Calculations with LDA in the unnamed plane-wave code were performed for one candidate at a time, to identify which of 14 crystals that contain barium has a longitudinal speed of sound of 3.1 km/s within 0.2 km/s. The candidates and their volumes per atom, as obtained in earlier calculations, are as follows.

| candidate | structure | volume per atom (Å³) |
|---|---|---|
| Ba4I7Cl | Pm | 36.9 |
| BaSrHf2O6 | Fm-3m | 13.7 |
| BaSrNb2O6 | Fm-3m | 12.9 |
| Ba2Se3S | Pc | 29.9 |
| Ba2TiRuO6 | P4/mmm | 12.1 |
| Ba2SrCaTi4O12 | I4/mmm | 11.7 |
| BaFeO3 | cubic perovskite | 11.4 |
| BaSrTiSnO6 | Pmm2 | 12.6 |
| Ba4SeS7 | P1 | 27.7 |
| Ba4I5Cl3 | Pm | 34.7 |
| BaBiAsO6 | P312 | 14.9 |
| BaLaZr2O6 | Fm-3m | 14.0 |
| Ba4ICl7 | Pm | 28.2 |
| Ba4Se3S5 | P1 | 28.6 |

Among crystals that contain barium, a larger volume per atom has mostly gone with a lower longitudinal speed of sound in earlier results, and the selection was made accordingly.

The search starts with Ba4ICl7, which gives 3.7 km/s. The value lies above the target. Ba2Se3S, whose volume per atom is larger at 29.9 Å³, was calculated next and gives 3.4 km/s. Since the value exceeds the target, Ba4I5Cl3 was taken next because of its larger volume per atom of 34.7 Å³. The result is 3.0 km/s. This crystal is the one sought, and the search ends after three runs.